The goal is to find the share of O replaced by S at which the volume per atom of La2TeO2 (I4/mmm) comes to 27.633 Å³, give or take 0.400 Å³. The tool for this is PBEsol, run in Quantum ESPRESSO. Runs were possible at a fixed set of values, namely 0, 25, 50, 75 and 100 %.

The search begins at 25 %, which gives 23.451 Å³. The value is too low. One run cannot tell us the direction, so we try 50 % next. The result is 25.520 Å³.

Drawing a straight line through the last two results points to about 76 %. The closest setting we can use is 75 %. It gives 27.395 Å³. This meets the target closely enough, and the search ends.